### Searching crystals of space group Pm for a given longitudinal speed of sound

The question here is which of 11 crystals of space group Pm reaches a longitudinal speed of sound of 4.94 km/s, within 0.09 km/s. Candidates are calculated one after the other with SevenNet-l3i5, using SevenNet.

For each candidate, the volume per atom is already known from previous calculations. These values are listed below.

| candidate | volume per atom (Å³) |
|---|---|
| HfNbCo4Mo2Si4 | 13.239 |
| AlGa2InO6 | 11.483 |
| NiPt3Si3Ge | 14.979 |
| TiIrRu2Si4 | 13.619 |
| TiCo2IrSi4 | 12.766 |
| NiPt3Si2Ge2 | 15.253 |
| Al5GaSb5As | 29.138 |
| HfTiMo2Si8 | 14.587 |
| Al3In5Sb5P3 | 30.098 |
| PdPt2RuSi4 | 15.033 |
| GaIn3As2N2 | 20.052 |

Among crystals of space group Pm, earlier results suggest that the longitudinal speed of sound mostly falls as the volume per atom rises. The search uses this to choose the next candidate.

For the first candidate, Al5GaSb5As, the calculation gives 4.12 km/s. Too low, so the next choice is GaIn3As2N2, whose volume per atom is smaller (20.052 Å³). The result is 3.83 km/s. Against the rule of thumb, the result moved away from the target with GaIn3As2N2. The volume per atom does not account for everything, so the search goes on. To bring the result up, the search picks a crystal with a smaller volume per atom: TiCo2IrSi4 (12.766 Å³). It gives 4.95 km/s. This crystal meets the target of 4.94 km/s, which ends the search.